The aim is to determine the thickness of a film with (11-20) faces for which TiAl (WC type) attains a work function of 3.81 eV, within a tolerance of 0.02 eV. The calculations are carried out in VASP 6.6.1 with PBEsol. Calculations are available only at the following settings: 4.3, 5.7, 7.1 and 8.5 Å.

At 5.7 Å, the initial calculation yields 3.51 eV. The result lies below the target. To establish the direction of the trend, a second run is performed at 4.3 Å, with the result 3.81 eV. This value meets the target of 3.81 eV within the tolerance, which concludes the search.